We search 11 crystals that contain cadmium for a density of states near the Fermi level of 0.12 states/eV per atom, within 0.03 states/eV per atom. The calculations use LDA (VWN) in FLEUR MaX-R8.1. One candidate is done at a time. The geometries come from an earlier relaxation with r2SCAN.

For each candidate the mean atomic mass is available in advance:

```
candidate  structure  mean atomic mass (u)
CdCoO2        P4/mmm                    51
Cd7Sn         P4/mmm                   113
Cd4SeS3         C2/m                    78
Cd2SeS          R-3m                    84
Mg2CdH6        Fm-3m                    19
MgCd2TeO6      Fm-3m                    47
Hf5Cd          P-62m                   167
HgCdTe2       P4/mmm                   142
InCdCuO3        P3m1                    56
CdHgS2        P4/mmm                    94
Cd3SnTe4      P4/mmm                   121
```

The choice rests on earlier results for crystals that contain cadmium. In these, the mean atomic mass and the density of states near the Fermi level mostly rise together.

For CdCoO2, the first candidate, the calculation gives 1.20 states/eV per atom. The result is above the target. So the next pick is Mg2CdH6, with a lower mean atomic mass of 19 u. It gives 0.12 states/eV per atom. The result is within the tolerance. The search ends with this crystal.